We want to find the biaxial strain in the (11-20) plane at which Ti6ZnSn (P-6m2) attains an in-plane stress of 0.92 GPa, to within 0.20 GPa. This is done with a series of calculations using PBE in SIESTA. The calculations, however, can only be carried out at -1, -0.5, +0.5 and +1 %, and at no other settings.

Starting at -1 %, we obtain -1.88 GPa. The result up to this point is too low. It is known that more stretching needs more tensile stress, so the setting has to be shifted accordingly, and with -0.5 % the calculation gives -0.97 GPa. Drawing a straight line through the two latest results, we expect the target near +0.54 %. We therefore run at +0.5 %, the closest setting available, and obtain 0.98 GPa. This meets the target of 0.92 GPa within the tolerance, and so the search is finished.